**Finding the share of Hf replaced by Ti that sets the refractive index of HfO2 (P4_2/nmc)**

At what share of Hf replaced by Ti does the refractive index of HfO2 (P4_2/nmc) reach 2.34, to within 0.03? We answer this with calculations using PBE in VASP 6.6.1. It should be borne in mind that the computations are limited to 0, 25, 50, 75 and 100 %.

A first calculation at 50 % yields 2.40. This is too high, and a single run cannot tell us which way to go, so a second run is made at 25 %. It gives 2.32. That result is close enough to the target of 2.34, and the search ends after two runs. By interpolation between the runs made, the value would equal 2.34 at roughly 31.2 %.